## Finding the thickness of a film with (001) faces that gives Na2Be2O3 (P2_1/c) the wanted electron affinity

The goal is an electron affinity of 1.616 eV for Na2Be2O3 (P2_1/c), with a tolerance of 0.009 eV, and the setting we vary is the thickness of a film with (001) faces. Each run is a PBEsol calculation in the unnamed code. The set of possible runs is limited to 4.9, 7.4, 9.8 and 12.3 Å.

The first run, at 12.3 Å, gives 1.564 eV.
So the opening run was at the edge of the range, and it gave too low a value. There is no room to go further out, which means every remaining candidate is on one side. We take 9.8 Å next and get 1.610 eV.
That meets the target of 1.616 eV within the tolerance. The search took two runs in total.